## Reaching a target density of states near the Fermi level in Ti5Te4 (I4/m) by varying the pressure

The aim is to find the pressure at which the density of states near the Fermi level of Ti5Te4 (I4/m) reaches 0.63 states/eV per atom, within 0.01 states/eV per atom. Calculations with r2SCAN+rVV10 in VASP 6.6.1 are used to answer this. The geometries of the crystals come from an earlier relaxation with PBE. Only the settings 0, 2, 4 and 8 GPa were available for the runs.

We start at 0 GPa, where the calculation yields 0.72 states/eV per atom.

The opening run sat at one end of the available settings, and the value it produced was too high. The remaining candidates all lie on one side, so 2 GPa comes next. Its result is 0.69 states/eV per atom.

The direction was correct, but the step fell short. Continuing to 4 GPa gives 0.67 states/eV per atom.

A linear estimate from the last two results places the target near 8.0 GPa, so the next run is at 8 GPa, the closest available setting. It yields 0.63 states/eV per atom.

This meets the target of 0.63 states/eV per atom within the tolerance, so the search stops after four runs.